For PtMo (Pmma), the biaxial strain in the (010) plane is sought at which the Fermi velocity equals 3.94 ×10⁵ m/s within 0.01 ×10⁵ m/s. All runs use PBEsol in the unnamed plane-wave code. Of all possible settings, only 0, +0.75, +1.5 and +2.25 % are covered by calculations.

At +2.25 %, the starting point, the result is 4.00 ×10⁵ m/s. Too high a value at the very first setting, which lies at one end of the range, leaves settings on one side only. Of these, +0.75 % is tried next and gives 3.88 ×10⁵ m/s. Drawing a straight line through the two latest results puts the target near +1.50 %. At +1.5 %, the nearest setting, the result is 3.95 ×10⁵ m/s. With that, the result lies within the tolerance, and the search stops after three runs.

In the table that follows, each run is given in the order it was carried out.

| strain (%) | mean Fermi velocity (×10⁵ m/s) |
|---|---|
| 2.25 | 4.00 |
| 0.75 | 3.88 |
| 1.5 | 3.95 |